### Searching crystals of three elements for a wanted Young's modulus

Which of 11 crystals of three elements has a Young's modulus of 96.25 GPa, within 20.00 GPa? The Young's modulus was calculated with r2SCAN in VASP, one candidate at a time.

Earlier calculations give the following values of volume per atom for the candidates.

\begin{tabular}{lrr}
\hline
candidate & structure & volume per atom (Å³) \\
\hline
SrGa2P2 & P6\_3/mmc & 22.39 \\
B4SbP3 & Amm2 & 13.18 \\
MnNi2Si & Heusler & 11.36 \\
In4Sb3As & P-43m & 33.51 \\
PtIrSi & half-Heusler & 14.98 \\
Zr3HfO8 & I-42m & 11.22 \\
TiWN2 & Pmm2 & 9.88 \\
LaAlHg2 & Heusler & 24.44 \\
TaInO4 & P2/c & 12.16 \\
AlB3N4 & Amm2 & 7.04 \\
ThGeO4 & I4\_1/amd & 14.41 \\
\hline
\end{tabular}

For crystals of three elements, previous calculations suggest a simple rule: where the volume per atom is larger, the Young's modulus is mostly lower. The next candidate is picked accordingly.

The first candidate is AlB3N4, whose Young's modulus comes out at 543.89 GPa.

Too high, so we looked for a larger volume per atom. The choice is LaAlHg2, whose volume per atom is 24.44 Å³, and the result is 8.41 GPa.

A linear estimate from the last two results points to a volume per atom near 21.59 Å³. The closest remaining candidate is SrGa2P2, at 22.39 Å³, which yields 127.30 GPa.

The search ends without a crystal to report. Its rule and the results so far say the volume per atom should lie between 22.39 Å³ and 24.44 Å³, yet every candidate left untried falls outside that range. The nearest result was 127.30 GPa, for SrGa2P2. The target had been 96.25 GPa, and three runs were made in total.